## Share of Si replaced by As required for a target distance to the site's neighbours in Si3Pb (R3m)

The question here is at which share of Si replaced by As the distance to the site's neighbours of Si3Pb (R3m) reaches 2.6259 Å, within 0.0050 Å. Calculations with PBEsol in Quantum ESPRESSO are used to answer it. The available settings are limited to 0, 4.76, 8.33 and 16.67 %, and no runs are possible between or beyond them.

Starting at 16.67 %, the calculation gives 2.6461 Å.

The starting setting sat at the edge of what is available, and the value it produced is too high. That leaves only settings on one side. Running 8.33 % next gives 2.6258 Å.

That is within the accepted range of the target, so the search finishes here.

By interpolation between the runs, the setting for exactly 2.6259 Å is about 8.37 %.